Sought here is the biaxial strain in the (001) plane at which B2SbAs (P-4m2) attains a strain normal to the plane of 1.19 %, within 0.10 %, as calculated with LDA in VASP. For this search, the permitted settings are -2, -1, +1 and +2 % and no others.

The search begins at -1 %, which gives 0.59 %.

So far the value is too low. Since a crystal that is stretched in a plane usually gets thinner across it, the next setting lies on the side that corrects this, and -2 % gives 1.18 %. That is close enough to 1.19 %, so the search stops after two runs.